Which of 13 crystals that contain aluminium has a volume per atom of 10.5 Å³, within 0.6 Å³? The candidates were calculated one at a time with MACE-MPA-0 in MACE 0.3.16 to answer this.

The following table gives the known mean atomic mass of each candidate.

```
candidate,mean atomic mass (u)
AlCoMo2 (F-43m),69
NaAlHg2As2 (Ibam),100
AlIn2Sb2P (Imm2),89
ZnAl6In3 (P1),57
Zn4AlInO7 (P6_3/mmc),40
La3Ti2AlO9 (P4/mmm),46
La2ScAl3O9 (Cmmm),37
Al5Ga2InSb2As6 (Pm),68
NaAlSi2O6 (C2/c),20
Ta2Al3Cu (R-3m),84
AlCoCuIr (F-43m),85
Al6RhIr5 (P4/mmm),102
AlGa2InAsP3 (Cm),56
```

Since earlier results for crystals that contain aluminium mostly pair a higher mean atomic mass with a larger volume per atom, candidates were chosen with this in mind.

Starting with NaAlHg2As2, the calculation yields 26.0 Å³. The value is too high, which points to a crystal with a lower mean atomic mass, and Zn4AlInO7, whose mean atomic mass is 40 u, yields 12.0 Å³. A linear estimate from the two latest results places the target near a mean atomic mass of 34 u, so La2ScAl3O9, whose mean atomic mass of 37 u is the closest among those remaining, is next. It gives 10.6 Å³. This crystal meets the target within the tolerance and ends the search.